Problem: which of 10 crystals of four elements has a formation energy of −0.670 eV/atom, within 0.070 eV/atom? I calculate the formation energy with PBEsol in ABINIT 10.8.3, one candidate at a time. I start from the mean nearest-neighbour distances found in earlier calculations, listed here for each candidate.

```
candidate	structure	mean nearest-neighbour distance (Å)
Rb2LiRhF6	P-3m1	2.18
Mg4HfSiO8	F-43m	1.87
Al2GaPN2	Cm	1.98
CsRbAl2Cl6	F-43m	2.65
Ca2ZnMoO6	I4/m	2.01
AlInCu2S4	I-4	2.30
Na2CdSiO4	Pmm2	2.02
TaNbAg2O6	R-3	2.06
TlPbI2Br	P4/mmm	3.25
ZrTiPb2O6	Imm2	2.04
```

Among crystals of four elements, a larger mean nearest-neighbour distance has mostly gone with a higher formation energy in earlier results, and this guides my choice.

I start with Al2GaPN2, whose formation energy comes out as −0.787 eV/atom. The result is below the target. Next I try ZrTiPb2O6, whose mean nearest-neighbour distance is larger (2.04 Å), and obtain −2.451 eV/atom. With ZrTiPb2O6 I went further from the target, contrary to the rule of thumb. The mean nearest-neighbour distance alone does not decide the matter, and I go on. To bring the value up I need a larger mean nearest-neighbour distance, so I calculate CsRbAl2Cl6 (2.65 Å) and find −1.572 eV/atom. Since that falls short, I pick TlPbI2Br, with the larger mean nearest-neighbour distance of 3.25 Å. Its result is −0.706 eV/atom. With this I have found the crystal for the target of −0.670 eV/atom after four runs.